# InN (rock salt): finding the share of In replaced by Zr that gives the wanted transverse speed of sound

We want the transverse speed of sound of InN (rock salt) to be 3.542 km/s, give or take 0.040 km/s. The setting we change is the share of In replaced by Zr. Each run is a PET-MAD-S 1.6 calculation in UPET 0.3.1. The calculations can be done at 0, 25, 50, 75 and 100 %. No other settings are available.

The first try is at 50 %, and it gives 3.837 km/s. The result is too high. To see which way to go, we need a second run. At 100 % we get 4.289 km/s. A straight line through the last two points meets the target at roughly 17 %. So we try 25 % next. The result is 3.647 km/s. That step went the right way, but not far enough. The next run is at 0 %, further on. It gives 3.531 km/s. The search ends here, after four runs, since this result meets the target within the tolerance. To hit exactly 3.542 km/s, interpolation between the runs suggests about 2.4 %.

Below is a list of every run just described, kept in the order they were carried out.

| share replaced (%) | transverse speed of sound (km/s) |
|---|---|
| 50 | 3.837 |
| 100 | 4.289 |
| 25 | 3.647 |
| 0 | 3.531 |